**A crystal of the required density among crystals that contain oxygen**

Out of 13 crystals that contain oxygen, the aim was to find one with a density of 6.16 g/cm³, allowing 0.20 g/cm³. Candidates were calculated one after another with PET-OMat-S in UPET 0.3.1.

The mean atomic mass of each candidate was already known and was listed in the table below.

| candidate | structure | mean atomic mass (u) |
|---|---|---|
| Li2TaZnO4 | P-6m2 | 41 |
| TiVO4 | P2 | 27 |
| Mg2ZnCdO4 | P4/mmm | 36 |
| KHf2BiO6 | Pmm2 | 70 |
| PbO | rock salt | 112 |
| FeSbO3 | R3m | 45 |
| LaAlO3 | P-6m2 | 43 |
| Sr2GaSbO6 | Fm-3m | 46 |
| Zr2HfMoO8 | P-4m2 | 49 |
| Sr2TiSnO6 | Pmm2 | 44 |
| PbCO3 | Pnma | 53 |
| PtSnO2 | R-3m | 86 |
| Mn2AlAgO4 | I-42m | 39 |

The choice was guided by earlier results for crystals that contain oxygen: among them, a higher mean atomic mass mostly came with a higher density.

1. For the first candidate, Sr2TiSnO6, the calculation gave 5.51 g/cm³.
2. Since the value was below the target, the search moved to a higher mean atomic mass with PbCO3, at 53 u, which gave 6.32 g/cm³.

The value was close enough to 6.16 g/cm³, and the search stopped with this crystal.